Which of 13 films with (100) faces has an ionisation energy of 5.3 eV, within 0.1 eV? To answer this, the candidates are calculated one at a time with HSE06 in the unnamed plane-wave code.

Below, the band gap of each candidate is given. All values stem from earlier calculations.

| candidate | crystal structure | film | band gap (eV) |
|---|---|---|---|
| Zn4BeTe2Se3(100) | Imm2 | 8.1 Å | 2.619 |
| BiVO4(100) | I4_1/amd | 11.0 Å | 3.810 |
| Ag2SiSe3(100) | Cmc2_1 | 18.0 Å | 1.946 |
| Mg2AlAgS4(100) | I-42m | 5.7 Å | 2.564 |
| Pb3O4(100) | Pbam | 6.8 Å | 2.740 |
| BaAgSeF(100) | P4/nmm | 8.6 Å | 2.045 |
| Mg2Zn2HgSe5(100) | I-4m2 | 6.2 Å | 2.266 |
| Ba2MgAs2(100) | Cmc2_1 | 9.1 Å | 1.028 |
| AlAgHg2S4(100) | I-42m | 5.8 Å | 3.076 |
| LaZnPO(100) | P4/nmm | 8.0 Å | 2.045 |
| Mg2SbN3(100) | Cmc2_1 | 5.1 Å | 2.429 |
| Cu2GeSe2S(100) | Cmc2_1 | 17.3 Å | 1.364 |
| Pb7Se2S5(100) | C2/m | 8.2 Å | 1.718 |

The choice is guided by earlier results. For films with (100) faces, those with a larger band gap mostly show a higher ionisation energy. The first calculation is for AlAgHg2S4(100). Its ionisation energy is 7.0 eV. Since this is too high, BaAgSeF(100) is chosen next. Its band gap, 2.045 eV, is smaller. It gives 4.2 eV. By a linear estimate, the target needs a band gap of about 2.450 eV. Among the remaining crystals, Mg2SbN3(100) is closest (2.429 eV). It gives 5.3 eV. The value is close enough to 5.3 eV. This crystal is therefore the answer.